Which of 12 crystals of space group Cmmm that contain platinum has a maximum atomic spin moment of 2.00 μB, within 0.05 μB? The maximum atomic spin moment is calculated with PBE in FLEUR MaX-R8.1, one candidate at a time.

Earlier calculations give the density of states near the Fermi level for each candidate, as listed below.

```
candidate  DOS within 0.2 eV of the Fermi level (states/eV per atom)
CoNiPdPt                                                       1.231
MnPtO4                                                         0.314
MnFe6Pt                                                        1.002
Ni3Pt                                                          1.605
Co2NiPt                                                        1.129
Fe5Pt3                                                         0.894
FeNiPdPt                                                       1.017
Fe4Co3Pt                                                       0.970
Fe4PdPt3                                                       0.660
Fe2Ni3Pt3                                                      0.801
Co2PdPt                                                        1.184
Fe2NiPt                                                        0.635
```

The choice is guided by earlier results for crystals of space group Cmmm that contain platinum: those with a higher density of states near the Fermi level mostly have a smaller maximum atomic spin moment.

The search begins with Fe4Co3Pt, which gives 2.86 μB. Too high. Next comes CoNiPdPt, whose density of states near the Fermi level is higher at 1.231 states/eV per atom, and it gives 1.99 μB. With the target of 2.00 μB met within the tolerance, this crystal is the one that was looked for.